Which of 11 crystals that contain cadmium has an effective hole mass of 1.244 mₑ, within 0.050 mₑ? To find out, the effective hole mass is calculated with r2SCAN in the unnamed code, one candidate at a time.

The following table lists the minimum direct gap of the candidates, known from earlier calculations.

```
candidate    structure  minimum direct gap (eV)
Cd2P2O7           C2/m                     4.30
MgCd2HgS4        I-42m                     1.61
ZnCd5Te4Se2       P3m1                     0.75
Cd2PbTe2Se          Cm                     1.29
Mg5Cd2O7          C2/m                     3.15
CdAg2SiSe4       I-42m                     0.86
ScInCdO4           R3m                     1.75
CdSn2O3           C2/m                     1.99
SrCaCd4As4        C2/m                     0.70
Mg2BeCd2Te5        R3m                     1.96
Mg2ZnCdSe4        P3m1                     1.88
```

The search is guided by earlier results for crystals that contain cadmium, in which a larger minimum direct gap usually came with a larger effective hole mass.

Calculated first, ZnCd5Te4Se2 yields an effective hole mass of 0.276 mₑ.

That is too low, so the next candidate should have a larger minimum direct gap: CdSn2O3, at 1.99 eV. It gives 1.217 mₑ.

This crystal meets the target, and the search stops here.